The task was to identify which of 13 crystals that contain niobium has an entropy at 298 K of 13.43 J/(K·mol of atoms) within 0.80 J/(K·mol of atoms). The entropy at 298 K was computed successively for individual candidates with PBEsol in Quantum ESPRESSO. As a starting point, the table below lists the volume per atom of each candidate as obtained in earlier calculations.

```
candidate           volume per atom (Å³)
HfNbB4 (Pmmm)                       9.40
NbW (CsCl type)                    16.44
Ti3NbH8 (Pm-3m)                     7.16
Nb3Mo (Fm-3m)                      16.79
HfNb3C4 (Pm-3m)                    11.27
NbC (NiAs type)                    10.97
TaNbMo2 (P4/mmm)                   16.26
NaNbS2 (P6_3/mmc)                  17.48
NbZn3 (Cu3Au type)                 14.50
NbN (WC type)                      10.64
NbMo3 (Fm-3m)                      15.75
Nb6SnSb (Pm-3)                     18.06
Nb2VB6 (R-3m)                       8.69
```

Earlier results establish a tendency within crystals that contain niobium: those with a larger volume per atom mostly have a higher entropy at 298 K. The candidates were chosen with this in mind.

For HfNb3C4, the first candidate, the calculation yields 17.46 J/(K·mol of atoms). The value lies above the target. The next candidate, Nb2VB6, has a smaller volume per atom of 8.69 Å³ and gives 12.53 J/(K·mol of atoms). Fitting a straight line to the last two points, the target corresponds to a volume per atom near 9.16 Å³. HfNbB4, at 9.40 Å³, is the nearest candidate left and yields 13.52 J/(K·mol of atoms). With the tolerance met, this crystal is identified as the one sought.